Among 9 crystals that contain gallium, the search looks for one with a minimum direct gap of 1.2 eV (within 0.1 eV). Each candidate is calculated separately with TPSS in VASP 6.6.1. The calculations use structures that had first been relaxed with PBEsol. Each candidate's mean atomic mass was available from the start and is listed below.

\begin{tabular}{lr}
\hline
candidate & mean atomic mass (u) \\
\hline
AlGa3O6 (Cm) & 33.2 \\
Al5GaP6 (P3m1) & 32.5 \\
GaCuO2 (P6\_3/mmc) & 41.3 \\
GaAlN2 (P-4m2) & 31.2 \\
Al2GaSb2As (I-4m2) & 73.7 \\
AlGa7N8 (P-4m2) & 39.2 \\
AlGaIn2S6 (R3) & 51.9 \\
AlGa2InAs4 (I-42m) & 72.6 \\
GaSb (wurtzite) & 95.7 \\
\hline
\end{tabular}

Among crystals that contain gallium, earlier results suggest that the minimum direct gap mostly falls as the mean atomic mass rises. The search uses this to choose the next candidate. AlGa3O6 is calculated first, with a result of 2.8 eV. The last result is too high, so a crystal with a higher mean atomic mass is next: AlGa2InAs4, whose mean atomic mass is 72.6 u. It gives 0.7 eV. That is below the target. The next candidate therefore has a lower mean atomic mass: GaCuO2, at 41.3 u, which gives 1.8 eV. By a linear estimate from the last two results, the target corresponds to a mean atomic mass near 58.4 u. The closest remaining candidate is AlGaIn2S6 (51.9 u), which yields 1.4 eV. The closest result in this search was 1.4 eV, for AlGaIn2S6. According to the results and the rule used to choose candidates, the wanted crystal would need a mean atomic mass between 51.9 u and 72.6 u. Among the candidates not yet tried, none lies in that range, so the search closes without a match.